For Zn2SeS (P3m1), which biaxial strain in the (0001) plane brings the density to 4.739 g/cm³? We accept a result within 0.004 g/cm³. Calculations are done with Stillinger-Weber, using LAMMPS. The available settings are -1.5, -1, -0.5 and 0 %. No other values can be run.

First run: 0 %. Result: 4.685 g/cm³. The value so far is too low. Since stretching a crystal usually lowers its density, the next setting is -0.5 %. It gives 4.713 g/cm³. The last two runs define a straight line. It meets the target at roughly -0.96 %. At -1 %, the nearest setting, we get 4.742 g/cm³. That is close enough to 4.739 g/cm³. We stop here.